**Finding a suitable formation energy among crystals that contain gallium**

We have 9 crystals that contain gallium and want one with a formation energy of -1.40 eV/atom, within 0.06 eV/atom. The formation energy is calculated for one candidate at a time, with LDA using CP2K.

Each candidate's mean atomic mass is known in advance. The values are as follows.

```
candidate,structure,mean atomic mass (u)
GaB3As2N2,Pmm2,35.00
ScAl3Ga2N6,Cm,29.12
MgScGaSnN4,Pm,39.22
AlGaIn2P4,R3m,56.28
GaBSb2,P3m1,81.01
Sc2Al2GaN5,Imm2,28.36
Ga2BrN,P-6m2,58.34
GaCuO2,P4mm,41.32
AlGaInN3,P2_1,42.26
```

Among crystals that contain gallium, earlier results show a general pattern: where the mean atomic mass is higher, the formation energy is mostly higher as well. This helps guide the search.

We begin with GaCuO2. Its formation energy comes out as -0.92 eV/atom. This is too high, so a crystal with a lower mean atomic mass comes next: Sc2Al2GaN5, with 28.36 u. It gives -1.61 eV/atom. A straight line through the last two results puts the target at a mean atomic mass of about 32.30 u. Of the remaining candidates, GaB3As2N2 comes nearest, with 35.00 u, and gives 0.03 eV/atom. Joining the last two results with a straight line points to a mean atomic mass near 29.21 u. The closest remaining candidate is ScAl3Ga2N6, at 29.12 u, which yields -1.43 eV/atom. That is close enough to -1.40 eV/atom, and the search ends with this crystal.